Using PET-OMAD-S in UPET, we look for the pressure that brings the lattice parameter a of Si2GeSnC2 (Imm2) to 3.192 Å, with a tolerance of 0.003 Å. The available settings are limited to 0, 3, 6 and 9 GPa.

Our first try is at 0 GPa, which gives 3.237 Å.

Our current value is too high, and pressure usually shortens the lattice parameters. The search therefore moves to 6 GPa, which gives 3.194 Å. That does it: 6 GPa gives 3.194 Å, close enough to the target of 3.192 Å. In all, we made two runs.